To find which of 12 crystals that contain ruthenium has a density of states near the Fermi level within 0.030 states/eV per atom of 0.464 states/eV per atom, I calculated the candidates in turn with revPBE, using Quantum ESPRESSO. The crystal structures I started from were relaxed with PBE. The mean atomic mass is already known for every candidate, and I list it below.

<table>
<tr><th>candidate</th><th>structure</th><th>mean atomic mass (u)</th></tr>
<tr><td>BaRu2PbO6</td><td>Imm2</td><td>64</td></tr>
<tr><td>SrRuO3</td><td>Imma</td><td>47</td></tr>
<tr><td>IrRu</td><td>R-3m</td><td>147</td></tr>
<tr><td>Co2NiRu</td><td>Pmm2</td><td>69</td></tr>
<tr><td>Ba2TaRuO6</td><td>P4/mmm</td><td>65</td></tr>
<tr><td>RuBiO3</td><td>R3m</td><td>72</td></tr>
<tr><td>ZrHfRu3N5</td><td>Imm2</td><td>64</td></tr>
<tr><td>AlNi6Ru</td><td>P4/mmm</td><td>60</td></tr>
<tr><td>IrRu</td><td>Pmmn</td><td>147</td></tr>
<tr><td>Sr2HfRuO6</td><td>P4/mmm</td><td>55</td></tr>
<tr><td>Ni2RuSi6</td><td>P-3m1</td><td>43</td></tr>
<tr><td>BaSrRu2O6</td><td>Imm2</td><td>52</td></tr>
</table>

Among crystals that contain ruthenium, a higher mean atomic mass has mostly gone with a higher density of states near the Fermi level in earlier results. I let that steer which candidate to try. For AlNi6Ru, my first calculation, I got 1.031 states/eV per atom. Too high. Next I took Ni2RuSi6, whose mean atomic mass is lower (43 u), and got 0.251 states/eV per atom. A straight line through the last two results puts the target at a mean atomic mass of about 48 u. Of the crystals left, SrRuO3 comes nearest (47 u), and it gave 0.382 states/eV per atom. Too low. Next I took Sr2HfRuO6, whose mean atomic mass is higher (55 u), and got 0.485 states/eV per atom. So this one fits, and I did not need to look further.